The question is which of 10 crystals of space group R3m has a longitudinal speed of sound of 10.692 km/s, within 0.200 km/s. The longitudinal speed of sound is calculated with PET-OMat-S in UPET, one candidate at a time. Already known for all of them, the mean atomic mass is shown in the following table.

```json
[
  {"candidate": "Rb4MoSe3S", "mean atomic mass (u)": 78.5},
  {"candidate": "Cd2TeSe", "mean atomic mass (u)": 107.8},
  {"candidate": "AlB4P4N", "mean atomic mass (u)": 20.8},
  {"candidate": "Y2Pd2SiTe", "mean atomic mass (u)": 91.1},
  {"candidate": "LiYTe2", "mean atomic mass (u)": 87.8},
  {"candidate": "Al6InSb7", "mean atomic mass (u)": 80.6},
  {"candidate": "Ni2SeS", "mean atomic mass (u)": 57.1},
  {"candidate": "Hf2TiNb2N5", "mean atomic mass (u)": 66.1},
  {"candidate": "In2Ni3PBr", "mean atomic mass (u)": 73.8},
  {"candidate": "AlGa4Sb3As2", "mean atomic mass (u)": 82.1}
]
```

Within crystals of space group R3m, previous results suggest that a higher mean atomic mass usually comes with a lower longitudinal speed of sound, so the mean atomic mass serves as a guide. Starting with Al6InSb7, the calculation gives 4.322 km/s. The value is too low, which points to a lower mean atomic mass. The next choice, AlB4P4N at 20.8 u, yields 10.657 km/s. This meets the target of 10.692 km/s within the tolerance, so this crystal is the match, after two runs.